### Tuning the volume per atom of Cs2LiInCl6 (R-3m) by varying the share of Cs replaced by Rb

The task is to find the share of Cs replaced by Rb at which Cs2LiInCl6 (R-3m) has a volume per atom of 29.135 Å³, within 0.080 Å³. The calculations are carried out with SevenNet-0 in SevenNet. The runs are restricted to 0, 25, 50, 75 and 100 %, and no other settings can be used.

At 0 %, the first calculation gives 29.679 Å³. At the extreme setting the value is too high. With no setting further out to try, the search has to continue on the opposite side, and 25 % is the next candidate. Its result is 29.320 Å³. Not far enough yet, so the next run goes further, to 50 %. The result is 28.897 Å³. The search ends without a match. Settings 25 % and 50 % are neighbours and their results lie on either side of 29.135 Å³, but both miss the tolerance. Of the two, 25 % comes closest with 29.320 Å³. Joining the two results with a straight line gives an estimate of about 36 % for the target.